Progress on screening bismuth-doped crystals that contain tin by change in volume per atom

This search goes through 14 bismuth-doped crystals that contain tin looking for a change in volume per atom of 0.884 %, within 0.060 %. We run PBE in the unnamed code on one candidate at a time. For each candidate, the distance to the site's neighbours is known from calculations done before. The values are:

| candidate | crystal structure | defect | mean distance to neighbours (Å) |
|---|---|---|---|
| Si3Sn | C2/m | Bi-doped, cell of 32 atoms | 2.75 |
| SnPb3Te3Se | P4/mmm | Bi-doped, cell of 32 atoms | 3.17 |
| SiGeSn2O8 | Cmm2 | Bi-doped, cell of 48 atoms | 2.18 |
| Si3Ge2Sn2C3 | R3m | Bi-doped, cell of 40 atoms | 2.36 |
| Cu2HgSnS4 | I-42m | Bi-doped, cell of 32 atoms | 2.67 |
| SnPb3TeSe3 | Cm | Bi-doped, cell of 32 atoms | 3.18 |
| Li3Ag3Sn2 | Pmm2 | Bi-doped, cell of 32 atoms | 3.03 |
| Si3Ge2SnN8 | Pm | Bi-doped, cell of 28 atoms | 2.18 |
| Si9Sn5 | R3m | Bi-doped, cell of 42 atoms | 2.78 |
| CdSnF6 | R-3 | Bi-doped, +3% biaxial strain in the (0001) plane, cell of 32 atoms | 2.16 |
| SiGe2Sn3N8 | Pm | Bi-doped, cell of 42 atoms | 2.20 |
| Si5Sn2Pb | Cm | Bi-doped, cell of 32 atoms | 2.77 |
| NaSnP | P6_3mc | Bi-doped, cell of 24 atoms | 2.70 |
| SnTe | rock salt | Bi-doped, cell of 32 atoms | 3.22 |

For bismuth-doped crystals that contain tin, past results suggest that a smaller change in volume per atom usually comes with a larger distance to the site's neighbours. We pick candidates with that in mind.

The first candidate is Bi-doped Cu2HgSnS4, and it gives 1.437 %. The value is too high, so we went for Bi-doped Si9Sn5, which has a larger distance to the site's neighbours of 2.78 Å. It gives 0.894 %. With that, we have found the crystal we wanted, and no further candidates need checking.